To settle which pressure yields a volume per atom of 19.40 Å³ for MoSnS4 (P3m1), within 0.10 Å³, a series of rev-vdW-DF2 calculations was run in VASP. Because runs can only be performed at 0, 2, 4 and 8 GPa, the question comes down to choosing among these settings.

The first run, at 0 GPa, gives 20.39 Å³. So far the result is too high. Physics offers a guide here: pressure lowers the volume per atom. Following that hint, the next run uses 4 GPa and yields 18.80 Å³. On a linear estimate, the target lies at about 2.5 GPa. The nearest setting that can be used is 2 GPa, and it gives 19.45 Å³. This result is close enough to the target of 19.40 Å³, and the search stops.